For Ba3WO6 (R-3), we are looking for the biaxial strain in the (0001) plane that gives a band gap of 5.468 eV within 0.005 eV. Each run is a PBE0@PBE calculation in GPAW. All geometries come from an earlier relaxation with r2SCAN. The available settings are -0.8, 0, +0.8 and +1.6 %, and nothing in between can be run.

Starting from 0 %, we get 5.444 eV. This falls short of the target, and a single run gives no direction, so we added a run at +1.6 %. The result is 5.375 eV. Drawing a straight line through the last two results puts the target near −0.56 %. We ran the closest available setting, −0.8 %, and got 5.467 eV. We are now within the tolerance of the target, so no further runs are needed. In total the search took three runs.

For reference, the full set of runs follows in the order they were carried out.

```
strain (%)  band gap (eV)
0                   5.444
1.6                 5.375
−0.8                5.467
```